# Selection of a crystal by electron affinity from films with (001) faces

To find which of 12 films with (001) faces reaches an electron affinity of 3.778 eV to within 0.100 eV, candidates were calculated in turn using PBE0@PBE as implemented in GPAW. The atomic positions and cell shapes had been optimized beforehand with PBE. The band gap of each candidate is known from earlier calculations and is listed in the following table.

```
candidate,crystal structure,film,band gap (eV)
PbS(001),rock salt,6.0 Å,2.944
MgF2(001),rutile,7.7 Å,8.848
ZnP2O6(001),C2/c,9.5 Å,5.174
AgCl(001),rock salt,5.6 Å,3.631
SrMoO4(001),I4_1/a,12.2 Å,6.207
ZrHfO4(001),P2_1/c,10.8 Å,6.084
SiGeO4(001),P2_1,7.1 Å,5.370
K3BrCl2(001),Immm,13.8 Å,6.181
Li2CO3(001),C2/c,11.5 Å,7.522
Si(001),Cmcm,"6.4 Å, H-capped",2.016
Ge3SO5(001),–,"11 Å, S at the surface",3.543
SnF2(001),P4_12_12,15.0 Å,4.688
```

The choice was guided by earlier results for films with (001) faces, in which a larger band gap usually accompanied a smaller electron affinity. The first candidate is Ge3SO5(001), whose electron affinity comes out as 4.645 eV. Too high a value calls for a larger band gap, so SnF2(001), with 4.688 eV, follows and gives 2.171 eV. A straight line through the last two results puts the target at a band gap of about 3.944 eV. Of the remaining candidates, AgCl(001) comes closest with 3.631 eV, and it gives 3.748 eV. Its result meets the target of 3.778 eV within the tolerance, which identifies it as the crystal sought.